At what biaxial strain in the (001) plane does the volume per atom of Zn4Si2GeSnN8 (P1) come to 11.23 Å³, within 0.02 Å³? Calculations with PET-OMat-S in UPET 0.3.1 answer this. Values exist only at -3, -2, -1 and 0 %, with no intermediate settings.

At 0 % the result is 11.65 Å³.

The result is too high, and because stretching a crystal usually gives it more volume, the correction points toward −2 %. The run there gives 11.36 Å³.

A linear estimate places the target at about −2.9 %. The run at the nearest setting, −3 %, yields 11.22 Å³.

The target of 11.23 Å³ is thus met within the tolerance.

All runs are summarized below in the order in which they were carried out.

```json
[
  {"strain (%)": 0, "volume per atom (Å³)": 11.65},
  {"strain (%)": -2, "volume per atom (Å³)": 11.36},
  {"strain (%)": -3, "volume per atom (Å³)": 11.22}
]
```